### The formation energy of crystals of space group Amm2 and the search for a target value

The task here is to find, among 11 crystals of space group Amm2, a crystal whose formation energy is −0.486 eV/atom within 0.100 eV/atom. Each candidate is calculated in turn with MACE-MPA-0 in MACE.

Earlier calculations provide the mean nearest-neighbour distance of every candidate. These values are collected in the following table.

| candidate | mean nearest-neighbour distance (Å) |
|---|---|
| K4BiAsO5 | 2.249 |
| Sc3InSe2O4 | 2.282 |
| BaCaSn2O6 | 2.167 |
| Fe3Pd2Re3 | 2.643 |
| Li6SbAs | 2.601 |
| Ba3SrHf2O8 | 2.255 |
| Hg2TeSe | 2.787 |
| Mg2ZnCdSeS3 | 2.468 |
| Mg2Zn2SeS3 | 2.416 |
| NbW2Mo3 | 2.733 |
| TiTaAl4 | 2.720 |

We know from earlier results that, within crystals of space group Amm2, a larger mean nearest-neighbour distance usually comes with a higher formation energy, and we let this guide the choice.

Starting with Mg2Zn2SeS3, we obtain a formation energy of −1.064 eV/atom.

This is too low, so the next candidate should have a larger mean nearest-neighbour distance. We take Li6SbAs, with a mean nearest-neighbour distance of 2.601 Å, and obtain −0.656 eV/atom.

A straight line through the last two results puts the target at a mean nearest-neighbour distance of about 2.678 Å. Of the candidates left, Fe3Pd2Re3 comes nearest, at 2.643 Å, and it gives 0.122 eV/atom.

The search ends here without a match. Taken together, the results so far and the rule that guided the search place the wanted crystal at a mean nearest-neighbour distance between 2.601 Å and 2.643 Å. However, none of the candidates still untried falls in that interval. The nearest result came from Li6SbAs, with −0.656 eV/atom.